For K3I2Cl (P-3m1), we need the biaxial strain in the (11-20) plane at which its in-plane stress comes to −0.6 GPa within 0.1 GPa. We find it with MACE-MPA-0 runs in MACE 0.3.16. Only the settings -2.4, -1.2, +1.2 and +2.4 % are available for runs.

A first run at −1.2 % returns −0.3 GPa.

Next comes −2.4 %, chosen because more stretching needs more tensile stress and the value so far is too high. This run gives −0.6 GPa.

Since this falls within the tolerance, no further run is needed.